Target: a minimum direct gap of 0.61 eV for Ga3AlAs4 (Pm), within 0.01 eV, to be reached by adjusting the biaxial strain in the (001) plane. Runs use PBEsol in GPAW 26.7.0. Possible settings: -1, 0, +1 and +2 % only.

The first run, at 0 %, gives 0.67 eV. The value is above the target. A single run says nothing about direction, so −1 % is tried as well and gives 0.72 eV. A linear estimate from the last two runs points to about +1.2 %. The closest available setting, +1 %, gives 0.61 eV. This is within the tolerance, so the search ends.